Out of 10 films with (11-20) faces, I wanted one whose electron affinity came to 3.80 eV within 0.09 eV. I ran rSCAN calculations in VASP 6.6.1, one candidate after another. All structures had been relaxed with r2SCAN first, and the calculations here were done on those. The band gap of each candidate was already known from earlier calculations:

```
candidate         crystal structure   film  band gap (eV)
GaInP2(11-20)                   R3m  6.0 Å          0.807
SnPb4Te5(11-20)                R-3m  9.1 Å          0.996
InAlSb2(11-20)                 P3m1  6.7 Å          0.736
CsLiS(11-20)               P6_3/mmc  8.5 Å          2.535
Al3AsPN(11-20)                 P3m1  7.3 Å          1.675
ScAlN2(11-20)                   R3m  8.2 Å          2.184
AlGaInAs3(11-20)               P3m1  8.2 Å          1.435
B2PN(11-20)                     R3m  5.8 Å          1.449
AlBN2(11-20)                    R3m  4.3 Å          1.583
GaAlN2(11-20)                  P3m1  7.9 Å          2.511
```

Among films with (11-20) faces, earlier results showed band gap and electron affinity mostly moving in opposite directions: a larger band gap usually meant a smaller electron affinity. This guided the choice.

The first candidate was ScAlN2(11-20), and its electron affinity came out as 2.17 eV. The result was below the target, so the next candidate needed a smaller band gap. I chose SnPb4Te5(11-20) (0.996 eV), which gave 3.86 eV. That was within the tolerance of the target, so this crystal was the one I was looking for.